This study seeks the biaxial strain in the (001) plane that brings the density of SrNbO3 (cubic perovskite) to 5.72 g/cm³, within 0.01 g/cm³, by means of PET-MAD-S 1.6 calculations with UPET. The available runs are restricted to settings of -1, -0.5, 0, +0.5 and +1 %.

At 0 %, the first result is 5.76 g/cm³. The current value is too high. As stretching a crystal usually lowers its density, the appropriate next setting is +0.5 %, for which the calculation returned 5.72 g/cm³. This value lies within the tolerance, and the search therefore ends after two runs.